### HfTi3Si3Ge (Pm): adjusting biaxial strain in the (010) plane to reach a target mean nearest-neighbour distance

At which biaxial strain in the (010) plane does the mean nearest-neighbour distance of HfTi3Si3Ge (Pm) reach 2.548 Å, within 0.001 Å? We answer this with PBE calculations in VASP 6.6.1. The settings available for the runs are 0, +1.2, +2.4 and +3.6 %, and no others.

The first run, at +3.6 %, gives 2.554 Å. The value so far is too high. Since stretching a crystal usually moves its atoms apart, we move to +1.2 %, which gives 2.543 Å. The linear estimate from the last two runs puts the target near +2.3 %. We run at +2.4 %, the closest setting available, and get 2.549 Å. The result matches the target within the tolerance, so we stop here.